In this part I wanted to find out which of 9 crystals of space group P-6m2 has a minimum direct gap of 1.582 eV, within 0.030 eV. I calculated the minimum direct gap for one candidate at a time with PBE in CP2K. The atomic positions and cell shapes come from a relaxation that I had done before with PBE+D3(BJ). I started from the known mean atomic mass of the candidates, listed below.

```
candidate  mean atomic mass (u)
W3MoSe8                  106.60
WMo3S8                    60.68
W2Se3S                   106.11
WMoSe4                    99.28
W3MoS8                    75.33
WMoS4                     68.01
MoTeSe                   100.84
Mo2Se3S                   76.81
WMoTe4                   131.70
```

For crystals of space group P-6m2, earlier results suggest that the minimum direct gap is mostly smaller when the mean atomic mass is higher. I used this rule to pick candidates.

The search started with Mo2Se3S, whose minimum direct gap turned out to be 0.876 eV. The value was too low. I therefore picked WMo3S8, with a lower mean atomic mass of 60.68 u, and got 1.599 eV. I took this crystal as the answer, having made two runs.